Which crystal has a mean nearest-neighbour distance of 2.5475 Å, within 0.0100 Å? There are 10 crystals of space group P3m1 that contain phosphorus to choose from. We calculate the mean nearest-neighbour distance for one at a time, with SevenNet-l3i5 in SevenNet 0.13.0.

We start from the mean atomic mass, which is known for all candidates:

| candidate | mean atomic mass (u) |
|---|---|
| Al3AsPN | 33.47 |
| Al2GaP3 | 36.10 |
| GaIn2As2P | 80.03 |
| Ga3AsP2 | 57.67 |
| MgSnP2 | 51.24 |
| Al3SbAsP | 51.43 |
| GaInP2 | 61.62 |
| Al3AsP2 | 36.30 |
| Na4PNF2 | 21.87 |
| Ga2AsP | 61.34 |

For crystals of space group P3m1 that contain phosphorus, earlier results link the two properties: a higher mean atomic mass mostly comes with a larger mean nearest-neighbour distance. This tells us which candidate to try.

First we calculate Al2GaP3. This gives 2.3741 Å. This is too low. So we pick a crystal with a higher mean atomic mass: Ga2AsP, with 61.34 u. It gives 2.4123 Å. We are too low. A crystal with a higher mean atomic mass should help. GaIn2As2P has 80.03 u and gives 2.5486 Å. This crystal is the one we were looking for.